This entry records a search over share of Se replaced by S for Gd2SeO2 (P-3m1). The target is a lattice parameter c of 6.752 Å, within 0.010 Å, and each run is a SevenNet-l3i5 calculation in SevenNet 0.13.0. The available runs cover 0, 25, 50, 75 and 100 % and nothing in between.

My first calculation is at 100 %. It gives 6.695 Å.

My first run used a setting at one end of the available range, and the value came out too low. That left only the settings on one side. I ran 75 % next, and it gave 6.750 Å.

This lies close enough to the target of 6.752 Å, and I stopped after two runs.